Calculations with PET-OMAD-S in UPET serve to find the biaxial strain in the (0001) plane that brings the volume per atom of Cu3TeSe2 (P3m1) to 20.07 Å³, to within 0.04 Å³. Calculations are available only at -1, 0, +1 and +2 %, so the answer must be chosen from these settings.

Starting at +1 % gives 20.62 Å³.

The value so far is too high. Since stretching a crystal usually gives it more volume, the next run uses -1 %, which gives 20.05 Å³. This agrees with the target of 20.07 Å³ within the tolerance, so the search ends after two runs.